Our target is a Young's modulus of 121 GPa, with a tolerance of 8 GPa, somewhere among 10 crystals that contain copper. We calculate the candidates one by one with MACE-MPA-0 in MACE. We start from the volume per atom of the candidates, taken from earlier calculations and collected in the table below.

```json
[
  {"candidate": "Ni3Cu2Sn2", "structure": "C2/m", "volume per atom (Å³)": 16.24},
  {"candidate": "NiCuIr2", "structure": "I4/mmm", "volume per atom (Å³)": 13.01},
  {"candidate": "TiAlCuPt", "structure": "F-43m", "volume per atom (Å³)": 14.56},
  {"candidate": "Fe3Cu3Sb2", "structure": "P-4m2", "volume per atom (Å³)": 14.23},
  {"candidate": "Al3NiCuRu3", "structure": "Amm2", "volume per atom (Å³)": 13.13},
  {"candidate": "CuAuSn2", "structure": "Pnnm", "volume per atom (Å³)": 21.68},
  {"candidate": "Ni2CuSn", "structure": "Pmm2", "volume per atom (Å³)": 13.33},
  {"candidate": "GdYCuO4", "structure": "Cmcm", "volume per atom (Å³)": 12.88},
  {"candidate": "CoCuAu", "structure": "P3m1", "volume per atom (Å³)": 14.04},
  {"candidate": "CoNiCu", "structure": "Cm", "volume per atom (Å³)": 11.25}
]
```

Earlier results for crystals that contain copper show that those with a larger volume per atom mostly have a lower Young's modulus. This guides which candidate to try next.

The first candidate is Ni3Cu2Sn2, and its Young's modulus comes out as 50 GPa. Since the value is too low, we pick Ni2CuSn, whose volume per atom is smaller at 13.33 Å³. The calculation gives 132 GPa. A straight line through the last two results puts the target at a volume per atom of about 13.72 Å³. Of the candidates left, CoCuAu comes nearest (14.04 Å³), and it gives 128 GPa. Since this matches 121 GPa within the tolerance, the search ends with this crystal.